Question: which of 15 crystals that contain lithium reaches an effective electron mass of 0.49 mₑ, within 0.03 mₑ? I compute candidates one by one using MS2 in GPAW 26.7.0. Known band gaps from earlier calculations, one per candidate:

| candidate | band gap (eV) |
|---|---|
| LiGaC (P6_3/mmc) | 1.37 |
| BaLiBi (P-6m2) | 0.50 |
| Li2ScAsS4 (C2/m) | 1.87 |
| Na3LiCl4 (P-43m) | 5.67 |
| LiInTe2 (P-4m2) | 1.27 |
| Na3LiBr4 (P-43m) | 4.97 |
| NaLi2P (Heusler) | 1.92 |
| NaLi2As (Heusler) | 1.50 |
| Li2ScBiS4 (C2/m) | 1.84 |
| Li3Sb (Fm-3m) | 0.92 |
| Li2Te (antifluorite) | 2.85 |
| LiMgAs (half-Heusler) | 1.65 |
| Na2LiInP2 (P-4m2) | 0.96 |
| Li3Cl2F (I4/mmm) | 6.76 |
| Li3BrCl2 (P-6m2) | 5.45 |

I rely on a trend from earlier results for crystals that contain lithium: those whose band gap is larger mostly have an effective electron mass that is larger.

1. The first candidate is Li3Cl2F, and its effective electron mass comes out as 0.57 mₑ.
2. That is too high, so I turn to a crystal with a smaller band gap: Na3LiCl4, at 5.67 eV. It gives 0.50 mₑ.

This crystal fits the requirement. Search complete.